The question here is at which strain along [1-100] under uniaxial stress the transverse strain of ZnAlSbTe (R3m) reaches 0.24 %, within 0.05 %. Calculations with PBEsol in VASP 6.6.1 are used to answer it. Only the settings -2, -1, +1 and +2 % were available for the runs.

First, +2 % is tried, giving −0.53 %. It is known that a crystal that is stretched in one direction usually shrinks across it. With the present value too low, the next run therefore uses +1 %, which yields −0.27 %. From a straight line through the last two points, about −1.0 % should reach the target. Running at the nearest setting, −1 %, gives 0.27 %. Here the tolerance is met, and the search stops after three runs in total.